Target density of Cd4Te3Se (P-43m): scan over biaxial strain in the (001) plane

We searched for the biaxial strain in the (001) plane that brought the density of Cd4Te3Se (P-43m) to 5.655 g/cm³, within 0.005 g/cm³, using PET-MAD-S 1.6 calculations in UPET 0.3.1. Calculations were possible only at -1.6, -0.8, 0, +0.8 and +1.6 %, so the search was restricted to these settings.

Starting at 0 %, the calculation returned 5.628 g/cm³.

Because stretching a crystal usually lowers its density, a value that was too low pointed towards -1.6 %. The run at -1.6 % gave 5.687 g/cm³.

A straight line through the last two runs reached the target at about -0.73 %. The nearest available setting was -0.8 %, which gave 5.657 g/cm³.

This met the requirement, and no further runs were made.